# Crystals of space group P3m1 screened by minimum optical phonon frequency

This experiment searches 8 crystals of space group P3m1 for a minimum optical phonon frequency of 70.85 cm⁻¹, with a tolerance of 2.00 cm⁻¹. The minimum optical phonon frequency of each candidate is obtained separately with PET-MAD-S 1.6+D3(BJ) in UPET 0.3.1. The table below lists the volume per atom of each candidate, taken from earlier calculations.

```
candidate  volume per atom (Å³)
Ga3InSe3S                24.713
SiSnC2                   13.044
Cd2TeS                   29.475
Si2Ge2SnC                19.188
Al2InAsP2                22.669
Hg2TeS                   30.139
Al2SeS                   23.250
Zn2TeS                   23.533
```

The choice is guided by earlier results for crystals of space group P3m1: in most of them, a larger volume per atom is accompanied by a lower minimum optical phonon frequency.

The calculation of Cd2TeS, as first candidate, yields 34.83 cm⁻¹.

The result falls short of the target. The next candidate therefore has a smaller volume per atom: Si2Ge2SnC (19.188 Å³), which gives 70.36 cm⁻¹.

The crystal sought has thus been found, and the search is complete.